A screen of crystals of space group Pmn2_1 that contain fluorine by band gap

The question here is which of 8 crystals of space group Pmn2_1 that contain fluorine reaches a band gap of 0.834 eV, give or take 0.200 eV. We calculated the band gap one candidate at a time, using GLLB-SC in GPAW 26.7.0. Before these calculations, the crystal structures had been relaxed with rev-vdW-DF2.

The table below lists the mean atomic mass of each candidate, which we already know.

```
candidate	mean atomic mass (u)
Sn2AsF	82.8
MgSnF4	36.5
SiSnS2F2	41.5
MgPbF4	51.2
MgGeF4	28.8
Ge2NF	44.6
SiSnTe2F2	73.3
SiSnSe2F2	57.1
```

Among crystals of space group Pmn2_1 that contain fluorine, earlier results show that a smaller band gap is mostly found where the mean atomic mass is higher. This guided our choice.

First we calculated MgPbF4: 7.183 eV. Since this is too high, the next candidate should have a higher mean atomic mass. We chose Sn2AsF (82.8 u) and got 0.713 eV. That does it. Sn2AsF comes out at 0.713 eV, and we reached the target of 0.834 eV in two runs.